**Search among crystals of space group C2/m for a target maximum zone-centre phonon frequency without LO shift**

From 11 crystals of space group C2/m, a crystal with a maximum zone-centre phonon frequency without LO shift of 154.2 cm⁻¹, within 20.0 cm⁻¹, is to be found. Candidates are calculated singly with PBEsol in the unnamed code. From previous calculations, the mean nearest-neighbour distance is available for each candidate. These values are given below.

| candidate | mean nearest-neighbour distance (Å) |
|---|---|
| Nb4Ag2O11 | 1.892 |
| Mg2TiGeO6 | 1.947 |
| TaW2Si6 | 2.621 |
| TaZn2N3 | 2.117 |
| Si3Ge2SnN8 | 1.856 |
| NaCu7O4 | 1.850 |
| Ti3Pb2O8 | 1.997 |
| In3Au2 | 2.795 |
| MoPb2O5 | 1.972 |
| MgAs2O6 | 1.728 |
| Ga2O3 | 1.867 |

Earlier results for crystals of space group C2/m show that those with a larger mean nearest-neighbour distance mostly have a lower maximum zone-centre phonon frequency without LO shift. This is used to guide the choice of candidates.

A maximum zone-centre phonon frequency without LO shift of 674.3 cm⁻¹ is obtained for NaCu7O4, the first candidate. Too high. A larger mean nearest-neighbour distance is chosen next, that of TaW2Si6 (2.621 Å), which yields 418.8 cm⁻¹. The result is too high. In3Au2, whose mean nearest-neighbour distance is larger at 2.795 Å, follows and gives 142.1 cm⁻¹. The crystal sought is thus identified after three runs.